# Share of Ti replaced by Hf as a control on the lattice parameter a of TiAg (P4/nmm)

At which share of Ti replaced by Hf does the lattice parameter a of TiAg (P4/nmm) reach 2.828 Å, within 0.003 Å? We answer this with PET-OMAD-S calculations in UPET. The choice of settings is limited to 0, 6.25, 12.5 and 25 %.

The search begins at 6.25 %, with a result of 2.841 Å.

This is too high, and one run does not show which way to go. A second run at 0 % gives 2.829 Å. This meets the target of 2.828 Å within the tolerance, and the search stops.